Looking through films that contain aluminium for a given band gap

The goal is a band gap of 0.390 eV, with a tolerance of 0.070 eV, among 15 films that contain aluminium. We work through them one by one with PBEsol calculations in VASP. Each candidate's mean nearest-neighbour distance is already known from earlier calculations, and the table shows them.

| candidate | crystal structure | film | mean nearest-neighbour distance (Å) |
|---|---|---|---|
| AlBN2(11-20) | P3m1 | 4.3 Å | 1.57 |
| Al3InO6(0001) | – | 9 Å, In at the surface | 1.84 |
| SrAl4(100) | I4/mmm | 8.8 Å | 2.79 |
| Al2Ni(100) | Immm | 7.8 Å | 2.49 |
| Mg4AlSb(11-20) | R-3m | 4.7 Å | 2.76 |
| AlNiCu(110) | I4mm | 6.2 Å | 2.42 |
| AlGa4As3P2(11-20) | R3m | 3.9 Å | 2.34 |
| Al4Ga2Sb3P3(11-20) | – | 9 Å, P at the surface | 2.45 |
| AlAs(11-20) | NiAs type | 9.4 Å | 2.54 |
| AlGa2InSb4(11-20) | P3m1 | 8.8 Å | 2.66 |
| TiAl(100) | P4/nmm | 5.6 Å | 2.69 |
| MgAl2Cu(001) | Cmcm | 14.2 Å | 2.53 |
| AlIn2As3(100) | I-4m2 | 8.4 Å | 2.54 |
| Al2Ga2P3Cl3(100) | C2 | 15.4 Å | 2.35 |
| AlGa2P3(11-20) | P3m1 | 5.8 Å | 2.34 |

So for films that contain aluminium, the earlier results suggest a rule: when the mean nearest-neighbour distance is larger, the band gap is mostly smaller. We use that to pick candidates.

1. So we try AlGa4As3P2(11-20) first, and the band gap is 1.679 eV.
2. The value is above the target, so we move to Mg4AlSb(11-20), with its larger mean nearest-neighbour distance of 2.76 Å. It gives 0.385 eV.

This result falls within the tolerance, which makes this crystal the one being looked for.